This search fixes the share of Hf replaced by Zr for which Hf4CN3 (Cmmm) reaches a lattice parameter c of 3.2170 Å, give or take 0.0005 Å. Calculations: r2SCAN, VASP. We can run the calculations only at 0, 6.25, 12.5 and 25 %.

First run at 0 %: 3.2141 Å. The first run sits at an end of the available settings and comes out too low. That leaves settings on one side only. Next is 12.5 %, which gives 3.2183 Å. We fit a straight line to the last two runs, which hits the target near 8.6 %. The run at 6.25 %, closest to that, gives 3.2171 Å. This meets the target of 3.2170 Å, so no further runs are needed.